There are 10 crystals that contain niobium to choose from, and the target is a Debye temperature of 712.31 K, within 10.00 K. Each candidate gets its own MACE-MPA-0 calculation in MACE.

Known values of mean atomic mass for all candidates are collected below.

| candidate | structure | mean atomic mass (u) |
|---|---|---|
| ZrHf2NbN4 | Pmm2 | 74.6 |
| Ta2Nb3C5 | C2/m | 70.1 |
| TiNbVN3 | P3m1 | 39.0 |
| HfTa2NbV2C4 | Pm | 78.3 |
| Ba2ScNbSe6 | Fm-3m | 88.6 |
| NbAlCO | P3m1 | 37.0 |
| TaNb5N6 | P-6 | 60.8 |
| K2NbVO6 | Fm-3m | 31.8 |
| TaNbSi4 | P2 | 64.4 |
| NbVSiC | P4/mmm | 46.0 |

A useful pattern holds for crystals that contain niobium in earlier results: a higher mean atomic mass mostly comes with a lower Debye temperature.

First up is Ta2Nb3C5, with a result of 642.90 K.

Since the value is below the target, TaNb5N6 follows, its mean atomic mass of 60.8 u being lower. It returns 501.23 K.

Here TaNb5N6 goes the wrong way, which shows that mean atomic mass is not the whole story. The search continues. To bring the value up, a crystal with a lower mean atomic mass is chosen: NbAlCO, at 37.0 u. It gives 352.56 K.

Against expectation, NbAlCO lands further from the target. Clearly mean atomic mass alone does not decide the outcome, and the search continues. To bring the value up, a crystal with a lower mean atomic mass is chosen: K2NbVO6, at 31.8 u. It gives 709.17 K.

This is the crystal the search was looking for, found after four runs.